To find the biaxial strain in the (010) plane at which SnSiO4 (P2_1) has a density of 4.005 g/cm³ (within 0.005 g/cm³), I ran a series of PBEsol calculations with VASP 6.6.1. The choice is restricted to -1.5, -1, -0.5 and 0 %, since those are the only settings at which runs can be made.

At 0 %, the first result is 3.970 g/cm³.

The value so far is too low, and since stretching a crystal usually lowers its density, the next setting to try is -0.5 %, which gives 4.005 g/cm³.

This is close enough to the target of 4.005 g/cm³, and the search ends after two runs.